**How the minimum direct gap of AlGa2SbAs2 (Cm) depends on biaxial strain in the (001) plane: status of the search**

For AlGa2SbAs2 (Cm), I want to know at which biaxial strain in the (001) plane the minimum direct gap equals 0.573 eV to within 0.006 eV. I run GPAW with PBEsol at a series of settings to find out. For this question I am limited to the settings -2, -1, 0, +1 and +2 %, and I cannot place runs between them.

My first calculation was at 0 %. The result is 0.552 eV. The result lies below the target. To find out which way to go, I added a run at +1 %, with a result of 0.509 eV.

Since the result moved away from the target, I reversed direction to -2 %. There the value is 0.605 eV. On a linear estimate through the last two runs, the target lies at about -1.0 %. I used -1 %, the nearest available, and obtained 0.584 eV. Neither -1 % nor 0 % gives a result within the tolerance, although they are neighbouring settings and the target of 0.573 eV lies between their results. The nearest I can get is -1 %, with 0.584 eV. By a straight line between the two results, the target would be reached at about -0.7 %.